Tuning the mean nearest-neighbour distance of TiAl2Ni (I4/mmm) by strain along [001] under uniaxial stress

Calculations with MACE-MPA-0, run in MACE, were set up to find the strain along [001] under uniaxial stress at which the mean nearest-neighbour distance of TiAl2Ni (I4/mmm) reached 2.622 Å, give or take 0.001 Å. Only a fixed set of settings was available for the simulations: 0, +1.5, +3 and +4.5 %.

Starting at 0 %, the calculation returned 2.615 Å.

The value so far was too low. Since stretching a crystal usually moves its atoms apart, the next run used +3 %, which gave 2.622 Å.

The value was within the tolerance of the target, which ended the search after two runs.